**A search over chlorine-doped crystals that contain sulfur for a chosen value of maximum gap near the Fermi level**

The question is which of 17 chlorine-doped crystals that contain sulfur reaches a maximum gap near the Fermi level of 0.832 eV, within 0.050 eV. We answer it by calculating one candidate after the other with r2SCAN+D3(BJ) in VASP 6.6.1.

Earlier calculations give the following values of distance to the site's neighbours for the candidates.

| candidate | crystal structure | defect | mean distance to neighbours (Å) |
|---|---|---|---|
| Sn2Se3S | P2/m | Cl-doped, cell of 24 atoms | 2.7935 |
| ZrHf2S6 | P-3m1 | Cl-doped, cell of 36 atoms | 2.6705 |
| Mo2SeS3 | P2_1/m | Cl-doped, cell of 24 atoms | 2.5299 |
| BiSBr | Pnma | Cl-doped, cell of 24 atoms | 2.8958 |
| Mo2TeSeS2 | P3m1 | Cl-doped, cell of 24 atoms | 2.5309 |
| W2Mo2Se3S5 | P3m1 | Cl-doped, cell of 36 atoms | 2.5380 |
| W4Te2Se3S3 | P3m1 | Cl-doped, cell of 36 atoms | 2.4842 |
| HfS2 | CdI2 type | Cl-doped, cell of 27 atoms | 2.6694 |
| PtSnS4 | C2/m | Cl-doped, cell of 36 atoms | 2.6411 |
| HfSnSeS3 | P3m1 | Cl-doped, cell of 24 atoms | 2.6548 |
| ZrSnSeS3 | P3m1 | Cl-doped, cell of 24 atoms | 2.7629 |
| WMoSe2S2 | R3m | Cl-doped, cell of 24 atoms | 2.5181 |
| W2Te2SeS | P3m1 | Cl-doped, cell of 24 atoms | 2.5583 |
| WMo3Se3S5 | Pm | Cl-doped, cell of 24 atoms | 2.5331 |
| WMoTeS3 | P3m1 | Cl-doped, cell of 24 atoms | 2.5495 |
| Mo2Se3S | P3m1 | Cl-doped, cell of 24 atoms | 2.5272 |
| W4SeS7 | P3m1 | Cl-doped, cell of 36 atoms | 2.5418 |

To choose the next candidate, we use a trend seen in earlier results for chlorine-doped crystals that contain sulfur: where the distance to the site's neighbours is larger, the maximum gap near the Fermi level is mostly larger as well.

First we calculate Cl-doped HfSnSeS3 and find 0.983 eV. The result is above the target. We therefore try Cl-doped PtSnS4, with a smaller distance to the site's neighbours of 2.6411 Å, and obtain 0.798 eV. That is close enough to the target of 0.832 eV, so this crystal is our answer.